Runs with revPBE+D3(BJ) in CP2K were made to find the strain along [11-20] under uniaxial stress at which Ba2PCl (R-3m) had a transverse strain of 0.49 %, within 0.05 %. The workflow allowed runs at -1.6, -0.8, +0.8 and +1.6 % and at no other settings.

The first run, at +0.8 %, gave -0.25 %. The run left the value too low. As a crystal that is stretched in one direction usually shrinks across it, the setting was moved to -1.6 %, and the result was 0.50 %. With the result within the tolerance around the target of 0.49 %, the search was complete after two runs. An interpolation between the runs placed the exact value of 0.49 % at about -1.568 %.